# Which of the crystals that contain hafnium has the wanted band gap

Target: a band gap of 0.69 eV, give or take 0.10 eV. Candidates: 13 crystals that contain hafnium. Method: PBEsol in GPAW, one crystal per run. Before these calculations, the structures had been relaxed with PBE.

For each candidate we already have the mean atomic mass:

| candidate | mean atomic mass (u) |
|---|---|
| Hf2GeO6 (Immm) | 58 |
| Hf6CN5 (P-3m1) | 96 |
| ZrHfCoP (P-1) | 90 |
| HfMnO3 (R-3) | 56 |
| ZrHf3Si4 (Pmm2) | 92 |
| HfGeO4 (Pmmm) | 53 |
| Hf2PbC (P6_3/mmc) | 144 |
| Sr2HfTiO6 (Fm-3m) | 50 |
| Sr2HfTaO6 (P4/mmm) | 63 |
| ZrHfPb2O6 (Amm2) | 78 |
| Zr2HfTiO8 (P-4m2) | 45 |
| HfSi2Ge2C (P3m1) | 65 |
| MgHfO3 (R3c) | 50 |

Earlier results on crystals that contain hafnium link the two properties. Where the mean atomic mass is higher, the band gap is mostly smaller, and this guides which candidate to try. The first crystal calculated is HfSi2Ge2C. Result: 0.00 eV. The value falls short. A lower mean atomic mass should help, so HfGeO4, at 53 u. It gives 0.91 eV. On a straight line through the last two points, the target needs a mean atomic mass of roughly 56 u. Nearest among those left: HfMnO3, at 56 u. It gives 2.24 eV. HfMnO3 moves us away from the target instead of toward it. The mean atomic mass alone does not settle it. We go on searching. Since that is too high, we pick a crystal with a higher mean atomic mass, namely Sr2HfTaO6 at 63 u. It gives 0.00 eV. A linear estimate puts the required mean atomic mass at about 61 u. Among the remaining crystals Hf2GeO6, at 58 u, is nearest. Its result is 0.67 eV. That fits, so the search stops with this crystal after five runs.